**Picking out one of the crystals that contain sulfur with a given density**

Here there are 12 crystals that contain sulfur, and the goal is the one whose density comes to 3.763 g/cm³, within 0.200 g/cm³. Each candidate is calculated separately with PBEsol, using Quantum ESPRESSO. We already know the mean atomic mass of all the candidates:

| candidate | mean atomic mass (u) |
|---|---|
| CuWPb2S6 (I4/m) | 85.41 |
| Li2CdGeS4 (Pmn2_1) | 40.90 |
| MnCr2S4 (spinel) | 41.02 |
| Cu4SO (P-43m) | 50.37 |
| MgHg3Se2S2 (R3m) | 106.02 |
| Ba2Cu2CS (P-6m2) | 74.30 |
| Zn2SO (P-4m2) | 44.70 |
| Zn2GaCuS4 (I-42m) | 49.03 |
| AlW4S8 (F-43m) | 78.37 |
| Li6HS2I (C2) | 23.37 |
| Na2S (antifluorite) | 26.01 |
| Li2S (antifluorite) | 15.31 |

For crystals that contain sulfur, earlier results show that the mean atomic mass and the density mostly rise together, with a higher mean atomic mass going along with a higher density, and that guides the search.

First up is Li6HS2I, which gives 2.187 g/cm³.

Since that is too low, Zn2SO, with a higher mean atomic mass of 44.70 u, is next. Result: 4.915 g/cm³.

The linear estimate from the last two results is a mean atomic mass of about 35.69 u. Of those left, Li2CdGeS4 is nearest, with 40.90 u, and it comes out at 3.261 g/cm³.

We're below the target, so we pick MnCr2S4, whose mean atomic mass of 41.02 u is higher. That gives 3.855 g/cm³.

With that result, close to 3.763 g/cm³, this crystal is the one the search was looking for.